## The formation energy across crystals that contain tin and the search for a chosen value

Which of 17 crystals that contain tin reaches a formation energy of −2.407 eV/atom, within 0.100 eV/atom? To answer this, the formation energy is calculated with PBE in ABINIT 10.8.3, one candidate after another.

For each of the candidates, the volume per atom is known from previous calculations, as summarised in the table that follows.

```
candidate            volume per atom (Å³)
Rb2Sn4Br5Cl5 (Cm)                   33.65
Ba2TiSnO6 (Fm-3m)                   13.72
ZrTiSiSnO8 (I-4m2)                  11.83
Ru4Si3Sn (R3)                       14.44
CuAg2Sn (Heusler)                   18.11
Mg4SiSnO8 (F-43m)                   10.71
SiSn (NiAs type)                    23.03
SiGeSn2O8 (Cmmm)                    10.68
Ba2SrSn3O9 (P4/mmm)                 14.42
GeSn (zinc blende)                  30.10
ZrSnO4 (I4_1/amd)                   13.52
Cs2SnI6 (Fm-3m)                     48.48
Cs2SnH6O6 (R-3)                     13.68
Cu3Sn (Cu3Au type)                  14.61
Rb2SnI4BrCl (I4mm)                  42.86
SnCO4 (Cc)                          13.42
GeSnO4 (Cc)                         22.65
```

For crystals that contain tin, earlier results indicate that a larger volume per atom mostly comes with a higher formation energy. This relation is used to direct the search.

The first crystal calculated is GeSnO4, which gives −1.408 eV/atom. The result is too high, so a candidate with a smaller volume per atom is needed, and Mg4SiSnO8, at 10.71 Å³, gives −2.434 eV/atom. The search therefore ends with this crystal, which matches the target of −2.407 eV/atom after two runs.